The task in this entry is to find the shear strain between [100] and [001] at which the mean nearest-neighbour distance of Al2Rh (P4/mmm) comes to 2.555 Å, with a tolerance of 0.003 Å. I use RPBE in GPAW. For this question I am restricted to runs at 0, +2.25, +4.5 and +6.75 %.

A first calculation at 0 % yields 2.572 Å.
I began at an extreme setting, and the value came out too high. That leaves the settings on a single side, and of these I take +2.25 % next. The result is 2.555 Å.
The result falls inside the tolerance, and I stop the search at this point.